Adjusting biaxial strain in the (111) plane to reach a target lattice thermal conductivity at 300 K in BP (zinc blende)

For BP (zinc blende), the biaxial strain in the (111) plane is varied until the lattice thermal conductivity at 300 K comes to 536.6 W/(m K) within 10.0 W/(m K), with each run calculated by PET-MAD-S 1.6 in UPET. We can run the calculations at -4.5, -3, -1.5 and 0 %, and at no other settings.

A first run at -4.5 % comes out at 764.9 W/(m K). Starting from an end setting gave a result that is too high. The search therefore proceeds in the one direction left open, to -3 %, where the result is 643.5 W/(m K). From the last two runs, a straight line puts the target at about -1.7 %. Closest to that is -1.5 %, with a result of 538.0 W/(m K). The search is complete after three runs, since the value meets the tolerance.